For SrCu2O2 (I4_1/amd), the minimum direct gap depends on the strain along [001] under uniaxial stress. We look for the setting that gives 1.72 eV, within 0.01 eV, using TM in VASP. The choice is restricted. Runs are possible at -2, -1, 0, +1 and +2 %, and not at values in between.

The first run, at 0 %, gives 1.66 eV. This falls short of the target. A single run cannot tell us which way to move, so we add a run at +2 %. It gives 1.63 eV. The direction was wrong. A run on the opposite side, at -1 %, gives 1.69 eV. Following the straight line through the last two runs leads to about -2.5 %. So the next run is at -2 %, which yields 1.72 eV. We are now within the tolerance, and the search is complete.